**The band gap of films that contain cadmium and the search for a target value**

Using PBEsol in the unnamed code, we calculate the band gap of 14 films that contain cadmium one by one until a value of 3.10 eV, within 0.08 eV, is found.

The table below lists the mean nearest-neighbour distance of each candidate, as known from earlier calculations.

| candidate | crystal structure | film | mean nearest-neighbour distance (Å) |
|---|---|---|---|
| Ca3CdO4(110) | P4/mmm | 4.8 Å | 2.299 |
| CdS(110) | zinc blende | 10.3 Å | 2.479 |
| CdPb3Te4(11-20) | R-3m | 6.7 Å | 2.939 |
| ZnCdTe2(010) | Cm | 11.1 Å | 2.647 |
| NaCdSb(010) | Pnma | 4.7 Å | 2.883 |
| ZnCd2Hg2S5(010) | Cm | 6.1 Å | 2.399 |
| CdHg2Se2S(100) | Cmc2_1 | 12.8 Å | 2.558 |
| MgZn2Cd2Te5(11-20) | R3m | 4.5 Å | 2.631 |
| CdGeN2(010) | – | 14 Å, Cd at the surface | 1.929 |
| CdSO4(100) | Pmn2_1 | 6.5 Å | 1.606 |
| ZnBe2CdTe3Se(010) | Cm | 8.2 Å | 2.371 |
| CdAg2SiS4(100) | I-42m | 11.0 Å | 2.244 |
| BeCdHgSe3(11-20) | P3m1 | 6.1 Å | 2.394 |
| Na2CdSn(100) | – | 10 Å, Cd at the surface | 3.129 |

For films that contain cadmium, earlier results indicate that the band gap is mostly smaller where the mean nearest-neighbour distance is larger. The choice of candidates follows this trend.

1. The search opens with CdS(110), which gives 1.55 eV.
2. We are below the target, so a crystal with a smaller mean nearest-neighbour distance comes next. For CdSO4(100), with 1.606 Å, the value is 3.05 eV.

This value lies within the tolerance of the target, so this crystal is the one we were looking for.